The aim is to find the thickness of a film with (001) faces at which the work function of HfN (rock salt) reaches 2.271 eV, within 0.020 eV. This is determined by calculations with PW91 in Quantum ESPRESSO. All structures were relaxed beforehand with PBE, and these geometries were kept for the present calculations. Calculations are available only at 4.5, 6.8, 9.1 and 11.3 Å.

Starting at 4.5 Å gave 2.839 eV. The first run was made at the extreme end of the available settings, and its result was too high. Only settings on one side therefore remain, and 6.8 Å was taken next. It gave 2.360 eV. The step was too small. A run further along, at 9.1 Å, resulted in 2.302 eV. The change was in the right direction but insufficient, and 11.3 Å was therefore tried next, yielding 2.262 eV. This lies within the tolerance, and the search was completed.